The task is to set the share of Ge replaced by C so that the maximum zone-centre vibration frequency of SiGe (zinc blende) is 815.7 cm⁻¹, give or take 20.0 cm⁻¹. We use MACE-MPA-0 calculations in MACE. Only the following settings are possible for the runs: 0, 25, 50, 75 and 100 %.

The first run is at 25 %. It gives 436.7 cm⁻¹. The value is too low. With only one run, we do not know which direction helps. We try 0 % next and get 315.1 cm⁻¹. The last step moved away from the target. We try 50 % instead, on the other side. This gives 581.6 cm⁻¹. A linear estimate from the last two runs gives about 94 %. The closest setting we have is 100 %. The run there gives 813.7 cm⁻¹. This result is within the tolerance. The search took four runs in total.

All the runs described above are listed here in order.

<table>
<tr><th>share replaced (%)</th><th>max. vibration at Γ (cm⁻¹)</th></tr>
<tr><td>25</td><td>436.7</td></tr>
<tr><td>0</td><td>315.1</td></tr>
<tr><td>50</td><td>581.6</td></tr>
<tr><td>100</td><td>813.7</td></tr>
</table>